This section identifies which of 14 crystals that contain germanium has a Young's modulus of 47.16 GPa, within 9.00 GPa. The Young's modulus is calculated for one candidate at a time with MACE-MPA-0 in MACE 0.3.16.

Earlier calculations give the formation energy of each candidate, as listed in the following table.

| candidate | structure | formation energy (eV/atom) |
|---|---|---|
| Ni8Si7Ge | R3 | -0.42 |
| Ge3Pb4C | Amm2 | 0.59 |
| CoPt5Si5Ge | Pm | -0.53 |
| Mn3Fe3GeSn | P-6m2 | 0.04 |
| LuScGe2O7 | C2 | -2.77 |
| NiPtRu2Si3Ge | Pm | -0.53 |
| BaSrGe2O6 | Fm-3m | -2.26 |
| RbRu2Ge2 | Fddd | -0.06 |
| W2Mo2Si7Ge | Pm | -0.38 |
| GaRh3Ge2 | P6/mmm | -0.45 |
| Hf2SiGeO8 | P2/c | -3.06 |
| GePb2C | P-4m2 | 0.89 |
| Co2Pt2SiGe3 | Pm | -0.40 |
| Ta3Ir3SiGe2 | P-6 | -0.48 |

The choice of candidates rests on a trend seen in earlier results for crystals that contain germanium, where a higher formation energy mostly comes with a lower Young's modulus.

Hf2SiGeO8 is taken first and gives 235.78 GPa. This is too high, so a crystal with a higher formation energy is taken next: CoPt5Si5Ge, whose formation energy is -0.53 eV/atom. It gives 168.13 GPa. As the result exceeds the target, the next candidate has a higher formation energy. This is Ge3Pb4C, at 0.59 eV/atom, which gives 42.03 GPa. This crystal thus meets the target of 47.16 GPa within the tolerance and ends the search after three runs.